**Search over pressure for a target density of ZnGaTlO4 (R3m)**

Calculations with PET-MAD-S 1.6 in UPET were used to find at which pressure the density of ZnGaTlO4 (R3m) came to 8.039 g/cm³, within 0.010 g/cm³. No runs were possible at settings other than 0, 1.5, 3 and 4.5 GPa.

At 0 GPa, the first result was 7.832 g/cm³. At this point the result was too low. It is known that pressure raises the density, so the search moved to 1.5 GPa. This gave 7.904 g/cm³. A straight line through the last two runs reached the target at about 4.3 GPa. The nearest available setting was 4.5 GPa, which gave 8.042 g/cm³. This met the target within the tolerance. In all, three runs were made.